## Search over biaxial strain in the (100) plane for a chosen density of BaSrBi (Imm2)

For BaSrBi (Imm2), the biaxial strain in the (100) plane is varied until the density reaches 6.142 g/cm³ within 0.010 g/cm³. All runs use AM05 in SIESTA. The set of permitted settings is limited to -3.6, -2.4, -1.2 and 0 %.

Starting at 0 %, the run returns 5.854 g/cm³. -1.2 % is chosen next because the value is too low and stretching a crystal usually lowers its density. The calculation returns 5.947 g/cm³. A straight line through the last two runs reaches the target at about -3.7 %. The nearest available setting is -3.6 %, which gives 6.142 g/cm³. With this result inside the tolerance, the workflow finishes after three runs.